**Finding a crystal with a chosen mean nearest-neighbour distance among crystals that contain nickel**

Which of these 13 crystals that contain nickel has a mean nearest-neighbour distance of 1.92 Å, within 0.02 Å? We find out by running MACE-MPA-0 in MACE 0.3.16 on one candidate at a time.

We already know the mean atomic mass of every candidate, so we list it here:

| candidate | structure | mean atomic mass (u) |
|---|---|---|
| Ni2PtRuSi2Ge2 | P1 | 76.9 |
| Co3Ni3WMo | P3m1 | 79.1 |
| NiP4C3 | I-42m | 27.3 |
| InNiSb | half-Heusler | 98.4 |
| FeNiRu2 | C2/m | 79.2 |
| CsLaNi4As4 | C2/m | 80.6 |
| NbAl2Ni | Heusler | 51.4 |
| FeNi | C2/c | 57.3 |
| CoNi3Si8 | R-3m | 38.3 |
| Ga2Fe3Co3Ni2 | P4mm | 60.1 |
| Co2NiPt | R3m | 92.9 |
| Ni2PdSn | Heusler | 85.6 |
| Ni6Si2B | P-62m | 46.6 |

Earlier results for crystals that contain nickel show that those with a higher mean atomic mass mostly have a larger mean nearest-neighbour distance. We use that to pick which candidate to try.

We try NbAl2Ni first and find 2.63 Å.

That lands too high. We choose NiP4C3, which has a lower mean atomic mass of 27.3 u, and get 1.92 Å.

Here we find it: this is the crystal we are after.